Adjusting pressure to reach a chosen volume per atom in Ga2O3 (Ia-3)

Aim of this series: the pressure giving Ga2O3 (Ia-3) a volume per atom of 9.6 Å³ within 0.1 Å³, found from runs with PET-OMAD-S in UPET 0.3.1. Runs were possible only at 0, 5, 10 and 20 GPa.

First run at 20 GPa: 9.2 Å³. The value so far was too low. Since pressure lowers the volume per atom, the next run used 10 GPa, on the side this pointed to, and gave 9.6 Å³. The search ended here, since the result was inside the tolerance. Total: two runs.